Setting the pressure for a given lattice parameter c of MoSi2 (I4/mmm)

The question is at which pressure the lattice parameter c of MoSi2 (I4/mmm) reaches 7.7921 Å, within 0.0070 Å. It is answered by SCAN calculations in GPAW. Runs can be performed at the following settings only: 0, 5, 10 and 15 GPa.

The search is started at 0 GPa, where 7.8427 Å results. Because pressure usually shortens the lattice parameters, a value that is too high indicates on which side the next setting should lie. The setting 10 GPa was taken and yielded 7.7476 Å. The last two runs are joined by a straight line, which meets the target at about 5.3 GPa. The nearest setting, 5 GPa, gives 7.7926 Å. Since the tolerance is satisfied, the search stops at this point, after three runs.